To find the biaxial strain in the (11-20) plane that brings the electronic permittivity of AlGaIn2O6 (P-6m2) to 4.18 (within 0.01), a series of PBEsol calculations was run in VASP. Only the following settings can be checked: -2, -1, 0, +1 and +2 %.

Starting at 0 % yields 4.23.

A second point is needed to find the direction, as the value is too high. At −2 % it is 4.18. This lies within tolerance of the target of 4.18, and the search ends after two runs.